**Finding the share of In replaced by Al that gives GaIn4P5 (R3m) the wanted density**

To find the share of In replaced by Al that gives GaIn4P5 (R3m) a density of 4.236 g/cm³ (within 0.090 g/cm³), I ran MACE with MACE-MPA-0+D3(BJ) at several settings. Keep in mind that the settings are limited to 0, 25, 50, 87.5 and 100 %.

At 87.5 %, the result was 3.017 g/cm³. The value was too low. With one point I didn't know the direction, so I tried 50 %. That gave 3.765 g/cm³. Drawing a straight line through the last two points gives about 26 %. The closest I could run was 25 %, which gave 4.200 g/cm³. This lies within the tolerance of the target. The search took three runs.